# Finding a target Young's modulus among crystals that contain aluminium

Among 10 crystals that contain aluminium, I searched for a Young's modulus of 69.3 GPa within 10.0 GPa, running PET-OMat-S+D3(BJ) in UPET for one candidate at a time.

Known formation energies from earlier calculations, per candidate:

| candidate | formation energy (eV/atom) |
|---|---|
| ZnAlInSe4 (I-4) | -0.68 |
| AlGaSbAs (Pm) | -0.18 |
| LiAlC (half-Heusler) | -0.23 |
| Al5AsP4 (I-4) | -0.54 |
| ScAlInN3 (C2/m) | -1.04 |
| AlN (NiAs type) | -1.29 |
| Al2GaInSb2As2 (Pm) | -0.12 |
| Al4SbAs3 (P-43m) | -0.30 |
| Al3Ga3As5P (P3m1) | -0.37 |
| AlGa7As6P2 (R3) | -0.22 |

For crystals that contain aluminium, previous results show a trend: higher formation energy, mostly lower Young's modulus. The choice of candidates follows it.

The calculated Young's modulus of ScAlInN3, the first candidate, is 320.1 GPa.

The result is too high. Al3Ga3As5P, whose formation energy is -0.37 eV/atom and so higher, gives 103.8 GPa.

Fitting a line through the last two results gives a formation energy of roughly -0.26 eV/atom. Of the remaining crystals, LiAlC comes closest with -0.23 eV/atom, and gives 306.8 GPa.

LiAlC goes the wrong way relative to the trend. Formation energy alone does not decide the outcome. Since the value is too high, a higher formation energy is needed. Al2GaInSb2As2, with -0.12 eV/atom, gives 69.5 GPa.

This crystal meets the target within the tolerance. Total: four runs.